The exercise asked at which biaxial strain in the (0001) plane the band gap of MoSe2 (P6_3/mmc) reached 0.664 eV, within 0.004 eV. Calculations with LDA in Quantum ESPRESSO were used to answer it. Calculations were limited to the settings -1.6, -0.8, 0, +0.8 and +1.6 %.

A first run was made at -0.8 %. It gave 0.735 eV.
Too high, but one run alone did not reveal which way to move. A run at 0 % followed and gave 0.703 eV.
The linear estimate from the last two runs was about +0.97 %. The closest setting available was +0.8 %, and it gave 0.673 eV.
That step moved in the right direction but fell short, so we went on to +1.6 % and obtained 0.651 eV.
We found that the target of 0.664 eV fell between the results for +0.8 % and +1.6 %, which were adjacent settings. Neither was within the tolerance. The best available setting was therefore +0.8 %, with 0.673 eV, and a straight line between the two results suggested about +1.13 %.